At what biaxial strain in the (001) plane would the density of states near the Fermi level of Ti3NbSi4 (Pmmm) reach 0.575 states/eV per atom, within 0.005 states/eV per atom? Calculations with PBE in CP2K were used to find out. All crystal structures had been relaxed beforehand using PBEsol. Only a fixed set of settings was available for the simulations: -2.4, -1.2, 0, +1.2 and +2.4 %.

A first calculation at +1.2 % yielded 0.602 states/eV per atom. The first value was too high. Without knowing which way to move, we ran a second calculation at -1.2 %, which gave 0.541 states/eV per atom. A straight line through the last two runs reached the target at about +0.1 %. The nearest available setting was 0 %, which gave 0.575 states/eV per atom. This result fell within the tolerance, so no further runs were needed. In all, the search took three runs.